Share of N replaced by Si as a handle on the distance to the site's neighbours of ScGaN2 (R-3m)

The question is at which share of N replaced by Si the distance to the site's neighbours of ScGaN2 (R-3m) reaches 2.1915 Å, within 0.0300 Å. I answered it with PET-OMat-S calculations in UPET. For reference, the setup only allows runs at 0, 7.14, 12.5 and 25 %.

At 7.14 %, the first calculation comes out at 2.5363 Å.

Too high. With only one point it isn't clear which way to move, so I tried 0 % next and got 2.2022 Å. That's within the tolerance, so the search is done.